For Ga4TeSe2S (P3m1), the question was which biaxial strain in the (0001) plane would bring the minimum direct gap to 0.53 eV, within 0.01 eV. Runs with PBE+D3(BJ) in the unnamed code were made to settle it. The available settings were -3.6, -2.4, -1.2 and 0 %, and no calculations were made between or beyond them.

Starting at 0 %, we found 0.59 eV. With the first run at the end of the available range and its result too high, every remaining candidate lay on one side. We took -2.4 % next and obtained 0.53 eV. The value was within the tolerance of the target, which ended the search.